**Solution: choosing the share of Ni replaced by Al that gives NiCuSb2 (P-3m1) its wanted lattice parameter c**

The task is to find the share of Ni replaced by Al at which NiCuSb2 (P-3m1) has a lattice parameter c of 5.1346 Å, within 0.0010 Å. The runs use r2SCAN in VASP. The setting must be one of 0, 11.11, 16.67 and 25 %, as no other runs are possible.

To begin, 11.11 % is tried, giving 5.1236 Å. Too low so far. A second run at 25 %, needed to see the direction, gives 5.1343 Å. The search therefore ends here, after two runs, with a result close enough to 5.1346 Å.